Calculations with LDA (VWN) in FLEUR MaX-R8.1 are used, one candidate at a time, to find which of 10 crystals of space group P-3m1 that contain sulfur reaches a minimum direct gap of 2.3 eV, allowing 0.1 eV. The crystal structures used here had been relaxed beforehand with r2SCAN+D3(BJ). Already known for all of them, the mean atomic mass is shown in the following table.

```
candidate  mean atomic mass (u)
Ga2SeS                       63
BeS                          21
MoSeS                        69
Al2SeS                       41
Sn2Se3S                      84
ZrTiS4                       45
ZrHf2S6                      71
ZrSn2S6                      58
In2SeS                       85
Mo2SeS3                      61
```

Among crystals of space group P-3m1 that contain sulfur, a higher mean atomic mass has generally gone together with a smaller minimum direct gap in earlier results, which helps to decide which candidate to try.

First to be calculated is In2SeS, which comes out at 0.4 eV.

To bring the result up, a crystal with a lower mean atomic mass is needed, and ZrSn2S6, with a mean atomic mass of 58 u, gives 1.4 eV.

Following a straight line through the last two results, the target should lie at a mean atomic mass of about 34 u. The nearest candidate still available is Al2SeS, with 41 u, and it gives 2.2 eV.

This result lies within the tolerance, and the crystal is the one sought.